## Finding the pressure that gives LiC (Immm) a target volume per atom

For LiC (Immm), the pressure is varied until the volume per atom reaches 10.6 Å³ within 0.1 Å³. All runs use PET-OMat-S+D3(BJ) in UPET. The set of permitted settings is limited to 0, 2, 4 and 8 GPa.

Starting at 0 GPa, the run returns 11.1 Å³. 4 GPa is chosen next because the value is too high and pressure lowers the volume per atom. The calculation returns 10.3 Å³. The linear estimate from the last two runs is about 2.5 GPa. The run at 2 GPa, the closest available setting, gives 10.6 Å³. This is within the tolerance of the target, and the search ends after three runs.

Each run mentioned so far is listed below, ordered by the time it was made.

```json
[
  {"pressure (GPa)": 0, "volume per atom (Å³)": 11.1},
  {"pressure (GPa)": 4, "volume per atom (Å³)": 10.3},
  {"pressure (GPa)": 2, "volume per atom (Å³)": 10.6}
]
```